The task is to find the biaxial strain in the (010) plane at which the mean nearest-neighbour distance of AlGa2P3 (C222) reaches 2.41 Å, within 0.01 Å. This is answered by calculations with PBE in VASP. Only the settings -3, -1.5, 0, +1.5 and +3 % are available for the runs.

The first run, at 0 %, gives 2.38 Å.

The current value is too low. It is known that stretching a crystal usually moves its atoms apart, so the search continues with +3 %, which yields 2.41 Å. This lies within the tolerance of the target value, and no further runs are needed.